For MgTe (zinc blende), the aim is to locate the shear strain ε_xy at which the band gap equals 2.19 eV within 0.01 eV. The runs below were done with PBE in the unnamed code. For this question the available runs cover 0, +0.29, +0.57, +0.86, +1.14, +1.43, +1.71 and +2 % only.

A first calculation at 0 % returns 2.33 eV. Too high at the extreme setting, so the next run moves inward. At +0.57 % the result is 2.29 eV. Taking a straight line through the previous two runs, the target falls at about +1.99 %, and the closest setting that can be used, +2 %, produces 2.19 eV. The result lies within the allowed deviation from the target, so the search ends after three runs.

Below, the same runs are set out one per row, following the order in which they were made.

| strain (%) | band gap (eV) |
|---|---|
| 0 | 2.33 |
| 0.57 | 2.29 |
| 2 | 2.19 |